Which of these 11 crystals of space group C2/c has a volume per atom of 25.13 Å³, give or take 0.80 Å³? We go through them one by one, computing the volume per atom with PBEsol in VASP.

Each candidate's mean atomic mass is already available, as listed here:

```
candidate    mean atomic mass (u)
Ga                           69.7
Al                           27.0
Ba4ZrHf3O12                  68.4
F                            19.0
H2CBr2                       34.8
BaC2                         53.8
In                          114.8
B                            10.8
Tl                          204.4
La                          138.9
Rb                           85.5
```

Among earlier results for crystals of space group C2/c, those with a higher mean atomic mass mostly have a larger volume per atom, so that is what guides the choice here.

Our first pick is F. It comes out at 14.92 Å³.

We're below the target, so we pick BaC2, whose mean atomic mass of 53.8 u is higher. That gives 22.82 Å³.

The linear estimate from the last two results is a mean atomic mass of about 64.0 u. Of those left, Ba4ZrHf3O12 is nearest, with 68.4 u, and it comes out at 14.42 Å³.

That went the wrong way: Ba4ZrHf3O12 takes us further from the target, which shows the mean atomic mass alone doesn't decide it. We keep going. Since that is too low, In, with a higher mean atomic mass of 114.8 u, is next. Result: 25.61 Å³.

That settles it: this crystal is the one we were looking for.